To find a crystal with a maximum gap near the Fermi level of 1.35 eV, within 0.10 eV, among 14 phosphorus-doped crystals, we calculate the maximum gap near the Fermi level of the candidates one by one, with PBEsol in GPAW. Before choosing, we list the change in volume per atom of each candidate, which earlier calculations have already provided.

| candidate | crystal structure | defect | change in volume (%) |
|---|---|---|---|
| SiGe | Pmma | P-doped, cell of 32 atoms | −0.64 |
| BAs | zinc blende | P-doped, cell of 54 atoms | −0.59 |
| Zn2TeSe | P3m1 | P-doped, cell of 36 atoms | −2.29 |
| ZrPtSi | half-Heusler | P-doped, cell of 24 atoms | −0.02 |
| NaCNO | R3m | P-doped, cell of 32 atoms | 6.08 |
| La2O3 | P-3m1 | P-doped, +1.5% biaxial strain in the (0001) plane, cell of 30 atoms | 3.54 |
| Cd4Te3Se | R3m | P-doped, cell of 32 atoms | −1.06 |
| Si5Ge | Pmma | P-doped, cell of 48 atoms | −0.48 |
| C | diamond | P-doped, cell of 32 atoms | 4.71 |
| TiSn3Se2S6 | Cm | P-doped, cell of 24 atoms | 2.22 |
| Si3Ge2 | Imm2 | P-doped, cell of 30 atoms | −0.73 |
| Si7Ge | I-42m | P-doped, cell of 32 atoms | −0.86 |
| LiBeAs | P4/nmm | P-doped, cell of 24 atoms | −1.24 |
| Sr3Ge2As4 | P2_1/c | P-doped, cell of 36 atoms | −0.49 |

In earlier results for phosphorus-doped crystals, the change in volume per atom and the maximum gap near the Fermi level mostly rise together: a larger change in volume per atom tends to come with a larger maximum gap near the Fermi level. This informs which candidate we take. Our first choice is P-doped Zn2TeSe. The result is 0.59 eV. The result falls short of the target. Next comes P-doped BAs, with a larger change in volume per atom of −0.59 %, and it gives 1.08 eV. If we draw a straight line through the last two results, the target falls at a change in volume per atom of roughly 0.35 %. The closest candidate left is P-doped ZrPtSi, at −0.02 %, which yields 1.35 eV. This is the crystal we were looking for, and the search ends here.